### On the thickness of a film with (11-20) faces required for a prescribed surface energy of InAg3 (P-6m2)

At which thickness of a film with (11-20) faces does the surface energy of InAg3 (P-6m2) attain 0.569 J/m², within a tolerance of 0.005 J/m²? This question is addressed by revPBE calculations in SIESTA. Runs could be performed exclusively at 4.6, 6.1, 7.7 and 9.2 Å, and no intermediate settings were considered.

We begin at 9.2 Å, which gives 0.545 J/m². A result that is too low at the outermost setting leaves only one direction open. The subsequent run therefore used 7.7 Å, for which the value was 0.553 J/m². The result approached the target without attaining it, and the next setting, 6.1 Å, lies further on. It returns 0.569 J/m². This value lies within the tolerance, and the search therefore ends after three runs.

The following table summarises all runs in the order in which they were performed.

| thickness (Å) | surface energy (J/m²) |
|---|---|
| 9.2 | 0.545 |
| 7.7 | 0.553 |
| 6.1 | 0.569 |